Target: a work function of 3.82 eV, within 0.08 eV, among 12 films that contain bismuth. Candidates are calculated one at a time with PBE in Quantum ESPRESSO.

The mean nearest-neighbour distance of each candidate is known from earlier calculations:

| candidate | crystal structure | film | mean nearest-neighbour distance (Å) |
|---|---|---|---|
| SrLaBi(100) | I4/mmm | 4.9 Å | 3.3711 |
| NiBi(10-10) | NiAs type | 7.2 Å | 2.6075 |
| RhBi(10-10) | NiAs type | 7.2 Å | 2.7188 |
| AgBiS(010) | Pnma | 8.8 Å | 2.4976 |
| VBiN2F2(010) | Cmmm | 11.3 Å | 2.0000 |
| NiPdBi2(11-20) | P-3m1 | 4.3 Å | 2.6160 |
| Au3Bi(100) | Pmmn | 9.3 Å | 2.8422 |
| InBi(001) | P4/nmm | 10.0 Å | 3.1025 |
| PbBi(110) | P4/mmm | 12.5 Å | 3.4328 |
| Ba3SrBi2(100) | Immm | 8.0 Å | 3.6000 |
| LuBi(001) | rock salt | 12.4 Å | 3.0714 |
| BiSb(010) | P2_1/m | 4.5 Å | 2.9736 |

The choice relies on earlier results for films that contain bismuth: where the mean nearest-neighbour distance is larger, the work function is mostly smaller.

1. The search begins with RhBi(10-10), which gives 4.20 eV.
2. Too high. Next is BiSb(010), with the larger mean nearest-neighbour distance of 2.9736 Å, giving 4.22 eV.
3. Against the rule of thumb, BiSb(010) lies further from the target. So mean nearest-neighbour distance does not decide alone. The search goes on. A candidate with a larger mean nearest-neighbour distance should bring the value down. The next one is InBi(001), whose mean nearest-neighbour distance is 3.1025 Å, and it gives 4.35 eV.
4. The value for InBi(001) departs from the target, against expectation from mean nearest-neighbour distance. Other factors matter. The search continues. A candidate with a larger mean nearest-neighbour distance should bring the value down. The next one is PbBi(110), whose mean nearest-neighbour distance is 3.4328 Å, and it gives 3.85 eV.

This crystal matches the target of 3.82 eV. The search ends after four runs.